## Dependence of the density of CuPt (R-3m) on biaxial strain in the (0001) plane

The question addressed is at which biaxial strain in the (0001) plane the density of CuPt (R-3m) comes to 15.73 g/cm³, within 0.02 g/cm³. It is answered with r2SCAN calculations in GPAW. Only the settings -1, -0.5, 0, +0.5 and +1 % are available for runs.

At 0 %, a value of 15.63 g/cm³ is obtained in the first run.

The value obtained so far is too low. Since stretching a crystal usually lowers its density, -1 % was run next, and 15.81 g/cm³ was obtained.

A straight line through the last two runs reaches the target at about -0.56 %. The nearest available setting, -0.5 %, gives 15.72 g/cm³.

The target of 15.73 g/cm³ is thereby met within the tolerance. No further runs are needed.